Which of 11 crystals that contain lanthanum has an elastic constant C33 of 39.86 GPa, within 7.00 GPa? We calculate the elastic constant C33 with PET-OMat-S in UPET, one candidate at a time. For each candidate, the mean nearest-neighbour distance is already known from earlier calculations:

\begin{tabular}{lrr}
\hline
candidate & structure & mean nearest-neighbour distance (Å) \\
\hline
La2FeCoSi2 & P-4m2 & 2.5673 \\
LaZnAuAs2 & P3m1 & 2.6883 \\
SrLaFe2O5 & P4/mmm & 2.1459 \\
La2AlCo2As & P4mm & 2.6334 \\
CaLa4HgSe8 & I-4 & 2.9650 \\
LaBiS3 & P3m1 & 2.8339 \\
LaMgBN & P4/nmm & 1.9632 \\
LaVBN & P4/nmm & 1.9773 \\
LaYAl4Rh6 & P6/mmm & 2.6173 \\
LaAg2 & P6/mmm & 2.9876 \\
LaMnRuSi2 & I-4m2 & 2.5736 \\
\hline
\end{tabular}

Among crystals that contain lanthanum, a larger mean nearest-neighbour distance mostly goes with a lower elastic constant C33, as earlier results show. The search uses this to choose its candidates.

1. For CaLa4HgSe8, the first candidate, the calculated elastic constant C33 is 89.95 GPa.
2. A larger mean nearest-neighbour distance should bring the value down, so we try LaAg2 (2.9876 Å) and find 41.56 GPa.

The crystal thus fulfils the condition, and the search ends after two runs.